### Selecting from crystals that contain arsenic by density

Among 10 crystals that contain arsenic, we look for one with a density of 5.934 g/cm³ within 0.100 g/cm³, calculating candidates one at a time with PET-MAD-S 1.6 in UPET.

Known values of mean atomic mass for the candidates are given below.

| candidate | mean atomic mass (u) |
|---|---|
| AlGaBAs3 (P3m1) | 55.4 |
| Ga3As2P (P3m1) | 65.0 |
| TaMo3As4 (Cmc2_1) | 96.1 |
| In6SbAs3P2 (Cm) | 91.4 |
| Al3SbAs2 (Cmc2_1) | 58.8 |
| Al3Ga2As4P (I-4m2) | 55.1 |
| In2SbAs (P4/mmm) | 106.6 |
| Ca2Sc2As2C (P-6m2) | 47.4 |
| In3As2N (I-4m2) | 84.7 |
| Cd2As3I (C2/c) | 96.1 |

For crystals that contain arsenic, earlier results indicate that the density is mostly higher where the mean atomic mass is higher. This guides the choice. For the first candidate, Al3SbAs2, the density is 3.904 g/cm³. This is too low, so a crystal with a higher mean atomic mass follows: In3As2N (84.7 u), which gives 6.006 g/cm³. This crystal matches the target of 5.934 g/cm³ within tolerance and is the one sought, found after two runs.